The target is an electron affinity of 2.3 eV, within 0.1 eV, among 10 films that contain yttrium. Each candidate is calculated in turn with revTPSS, using VASP. The crystal structures had been relaxed with PBE before these calculations. The table lists the band gap for each candidate, known from earlier calculations.

| candidate | crystal structure | film | band gap (eV) |
|---|---|---|---|
| YIn3O6(0001) | – | 10 Å, Y at the surface | 1.9 |
| YTaO4(010) | C2/c | 5.5 Å | 4.3 |
| YSc4N5(010) | Immm | 4.6 Å | 0.5 |
| YSc2InN4(110) | – | 10 Å, In at the surface | 0.4 |
| YSc2AlN4(110) | – | 10 Å, Al at the surface | 0.4 |
| YScInN3(110) | I4mm | 9.5 Å | 0.8 |
| Y2Al2SeO5(11-20) | – | 11 Å, Se at the surface | 2.8 |
| YAlO3(11-20) | – | 11 Å, O at the surface | 4.2 |
| YSc2GaN4(110) | – | 10 Å, Ga at the surface | 0.3 |
| YSc2In2N5(110) | I4mm | 7.0 Å | 0.4 |

Within films that contain yttrium, earlier results link a larger band gap to a smaller electron affinity in most cases, which guides the choice of candidates.

A first calculation, for YSc2AlN4(110), yields 4.2 eV. With the result too high, YAlO3(11-20) is chosen for its larger band gap of 4.2 eV. It returns 2.3 eV. With this result, the crystal sought has been found, and the search stops after two runs.